At which pressure does the volume per atom of Ta4VC5 (C2/m) come to 10.72 Å³, within 0.01 Å³? This is determined with MACE-MPA-0 in MACE. Calculations are available for 0, 3, 6 and 9 GPa only.

A first run at 0 GPa gives 10.82 Å³. So far the value is too high. 6 GPa is tried next, since pressure lowers the volume per atom. It gives 10.64 Å³.

The target is estimated at about 3.3 GPa by a straight line through the last two points. A run at 3 GPa, the nearest available setting, gives 10.72 Å³. This result lies within the tolerance, so no further runs are made.